## Screening crystals of three elements for a target bulk modulus

We sought which of 11 crystals of three elements has a bulk modulus of 131.44 GPa, within 10.00 GPa, calculating the bulk modulus one candidate at a time with PBEsol in the unnamed plane-wave code.

For each candidate, the table below gives the volume per atom obtained in earlier calculations.

| candidate | volume per atom (Å³) |
|---|---|
| YPt6B2 (P6/mmm) | 16.08 |
| InAu2Pd (P3m1) | 17.49 |
| Ge3SnSe8 (C2) | 27.85 |
| Ti2VC3 (I4/mmm) | 9.48 |
| TaW2Mo (P4/mmm) | 16.00 |
| CaSiO3 (cubic perovskite) | 9.10 |
| Nb2AlN (R-3m) | 13.95 |
| AlInS3 (R3c) | 19.25 |
| Hf2AlCu (Heusler) | 17.34 |
| LiWO3 (R-3c) | 10.41 |
| RbBF4 (Cmcm) | 18.15 |

Since earlier results for crystals of three elements show that a larger volume per atom mostly goes with a lower bulk modulus, the candidates are chosen with this in mind.

1. The first candidate is Ge3SnSe8, with a calculated bulk modulus of 16.61 GPa.
2. The value lies below the target, and the next candidate, AlInS3, has a smaller volume per atom of 19.25 Å³. It yields 88.20 GPa.
3. A linear estimate from the last two results places the target near a volume per atom of 14.06 Å³. The closest remaining candidate is Nb2AlN, with 13.95 Å³. It gives 179.85 GPa.
4. On a linear estimate, the target should be met at a volume per atom near 16.75 Å³. Hf2AlCu, with a volume per atom of 17.34 Å³, is the nearest of the remaining crystals and gives 129.99 GPa.

This crystal is therefore the one that was looked for, and the search ends after four runs.